Among 12 crystals of space group P-4m2, one is sought whose minimum optical phonon frequency is 39.3 cm⁻¹, within 5.0 cm⁻¹. Each candidate is calculated in turn, using PBE in SIESTA 5.4.2.

Earlier calculations give the bulk modulus for every candidate. They are listed below.

| candidate | bulk modulus (GPa) |
|---|---|
| ZnCdO2 | 102.39 |
| Li2CuS2 | 37.96 |
| CdHgS2 | 62.45 |
| CdCuO2 | 122.24 |
| CdCoO2 | 114.38 |
| ScInN2 | 126.20 |
| In2AsP | 51.14 |
| MgHgS2 | 54.12 |
| CdPbAs2 | 45.08 |
| GaAlAs2 | 63.94 |
| GaAlN2 | 177.40 |
| MnHgS2 | 61.64 |

Among crystals of space group P-4m2, the bulk modulus and the minimum optical phonon frequency mostly rise together. So a higher bulk modulus points to a higher minimum optical phonon frequency. This guides the next choice. The search begins with In2AsP, which gives 47.8 cm⁻¹. The result is too high. The next candidate is CdPbAs2, with a lower bulk modulus of 45.08 GPa. It gives 37.3 cm⁻¹. That matches the target. No further crystal needs to be checked.